The question is at which biaxial strain in the (001) plane the minimum direct gap of LiLaTiO4 (P4/nmm) reaches 2.56 eV, within 0.01 eV. I answer it with PBE+D3(BJ) calculations in the unnamed code. I can run the calculations only at the following settings: -2.25, -1.5, -0.75 and 0 %.

Run 1 is at 0 %. It gives 2.51 eV. Because the starting setting was already at the edge of the range and its result was too low, the search can only move in one direction. I take −1.5 % and obtain 2.56 eV. The result lies within the tolerance. I end the search after two runs.